Find which of 12 crystals that contain oxygen has an elastic constant C44 within 4.00 GPa of 71.56 GPa. Each candidate is calculated in turn, using PBEsol in VASP. Earlier calculations give the formation energy of each candidate, listed below.

```
candidate           formation energy (eV/atom)
Ba2TiTaO6 (Fm-3m)                       -3.153
Mg4SiGeO8 (P3m1)                        -2.627
CdPbO3 (R-3)                            -1.032
InCuO (P4_322)                          -0.454
AlPO4 (I-4)                             -2.730
NbAlPb2O6 (Fm-3m)                       -2.262
MgHgO2 (P3m1)                           -1.424
ScAl3O6 (R-3)                           -3.215
ZnTeO4 (F-43m)                          -0.908
NaIO4 (I4_1/a)                          -0.770
TaNbAg2O6 (R-3)                         -1.988
Sr2HfSnO6 (P4/mmm)                      -2.900
```

We are guided by earlier results for crystals that contain oxygen: where the formation energy is higher, the elastic constant C44 is mostly lower. The calculation for NaIO4, taken first, gives 14.31 GPa. The result is too low, so a crystal with a lower formation energy comes next: NbAlPb2O6, with a formation energy of -2.262 eV/atom. It gives 107.86 GPa. A linear estimate from the last two results gives a formation energy of roughly -1.683 eV/atom. The closest remaining candidate is MgHgO2, at -1.424 eV/atom, which gives 11.40 GPa. Linearly, the target corresponds to a formation energy of about -1.947 eV/atom. Among the remaining crystals, TaNbAg2O6, with -1.988 eV/atom, is nearest. It gives 73.22 GPa. We have found the crystal matching 71.56 GPa, after four runs.